Using PBE in VASP, we determine the strain along [0001] under uniaxial stress at which FeSbO3 (R3m) attains an effective electron mass of 3.241 mₑ, to within 0.020 mₑ. We compute this quantity only at -1.5, -0.75, 0, +0.75 and +1.5 %.

Starting at 0 %, we obtain a value of 3.157 mₑ. This lies below the target, and one point cannot show how the value changes, so a second run follows at +1.5 %. It gives 3.311 mₑ. A straight line through the last two runs reaches the target at about +0.82 %. The nearest available setting, +0.75 %, gives 3.237 mₑ. With this value inside the tolerance around the target of 3.241 mₑ, the search concludes.

The table below lists all runs described above in the order in which we performed them.

```
strain (%)  electron mass (mₑ)
0                        3.157
1.5                      3.311
0.75                     3.237
```